Goal: a mean nearest-neighbour distance of 2.9020 Å for Ba4MgZnAs4 (I222), within 0.0010 Å, by tuning the biaxial strain in the (001) plane. Calculations: PBE in VASP 6.6.1. I can only run the calculations at -2.25, -1.5, -0.75 and 0 %.

The first run, at 0 %, gives 2.9273 Å. The current value is too high, and stretching a crystal usually moves its atoms apart. That points me to −0.75 %, which came out at 2.9194 Å.

The linear estimate from the last two runs is about −2.40 %. I used −2.25 %, the closest setting, and got 2.9024 Å. This is within tolerance, so the search ends after three runs.